The target is a band gap of 0.34 eV for GaPb2SbO6 (P4/mmm), with a tolerance of 0.02 eV. We vary the biaxial strain in the (100) plane and compute each setting with PBE in VASP. We restrict the calculations to the settings -2, -1, 0, +1 and +2 %, since the setup admits no others.

At 0 %, the first calculation yields 0.45 eV. We are above the target and do not yet know the direction, so we probe −1 %. The result is 0.51 eV. The last two runs define a line that meets the target at roughly +1.8 %. We take the nearest setting, +2 %, and get 0.23 eV. A linear estimate from the last two runs places the target near +0.8 %. We run at +1 %, the closest setting available, and obtain 0.34 eV. This lies within the tolerance, and the search ends after four runs.

We collect every run from the steps above in the following table, in the order of execution.

```
strain (%)  band gap (eV)
0                    0.45
−1                   0.51
2                    0.23
1                    0.34
```